The band gap of Ga8Se5S3 (Cm) should come to 2.006 eV, within 0.020 eV. Calculations in VASP with r2SCAN+D3(BJ) show at which biaxial strain in the (100) plane this happens. Runs are possible only at -3.6, -2.4, -1.2 and 0 %.

The first try uses 0 % and yields 1.657 eV.

The first run uses the setting at one end of the range and gives a value that is too low. Only settings on one side remain, so -1.2 % comes next. It gives 1.777 eV.

A linear estimate places the target at about -3.5 %. Since -3.6 % is the nearest available setting, the next run uses it and gives 2.012 eV.

This meets the target of 2.006 eV within the tolerance, and the search stops.